The search covers 10 crystals of space group P3m1 for a minimum direct gap of 0.613 eV ± 0.090 eV. Each candidate is calculated separately with PBEsol in SIESTA. Structural relaxation was done separately, with r2SCAN, before these runs.

Known mean atomic mass for all candidates is listed below.

```
candidate  mean atomic mass (u)
Ga3AlN4                      37
AlGaIn2N4                    48
Sc2AlGaN4                    30
Si4GeC5                      25
ZrSi3C4                      28
YAgSe2                       89
LaYIn2O6                     55
YScIn2N4                     52
AlIn3As3P                    78
GaAlAs2                      62
```

In earlier results for crystals of space group P3m1, the mean atomic mass and the minimum direct gap mostly move in opposite directions. A candidate with a higher mean atomic mass is therefore expected to have a smaller minimum direct gap.

First run: ZrSi3C4, giving 1.136 eV. The result is above target. Next is AlGaIn2N4, with a higher mean atomic mass of 48 u, giving 0.551 eV. With this result inside the tolerance, this crystal is the answer. The search ends.